## Selection from crystals that contain hydrogen by density

Calculations with LDA (GPAW) were run on one candidate after the other to find which of 8 crystals that contain hydrogen has a density of 3.926 g/cm³, with a tolerance of 0.100 g/cm³.

Already available for all candidates is the mean atomic mass, as listed here.

<table>
<tr><th>candidate</th><th>mean atomic mass (u)</th></tr>
<tr><td>CaGeH4 (P-6m2)</td><td>19</td></tr>
<tr><td>BaCaFeH6 (F-43m)</td><td>27</td></tr>
<tr><td>CuBiH4 (Cmmm)</td><td>46</td></tr>
<tr><td>BaCaH4 (P-6m2)</td><td>30</td></tr>
<tr><td>CaYGeH (P-6m2)</td><td>51</td></tr>
<tr><td>Cs2LiGaH6 (P-3m1)</td><td>35</td></tr>
<tr><td>LaYH6O6 (P-6)</td><td>24</td></tr>
<tr><td>HfPbH6 (C2/m)</td><td>49</td></tr>
</table>

Earlier results for crystals that contain hydrogen show that those with a higher mean atomic mass mostly have a higher density. This trend guided the choice of candidates. Calculation starts with BaCaH4, which gives 3.739 g/cm³. Below target. Next is CuBiH4, chosen for its higher mean atomic mass (46 u), with the result 7.189 g/cm³. Too high. A crystal with a lower mean atomic mass is chosen, Cs2LiGaH6 (35 u), and gives 3.952 g/cm³. This crystal is therefore the one sought, and the search ends here.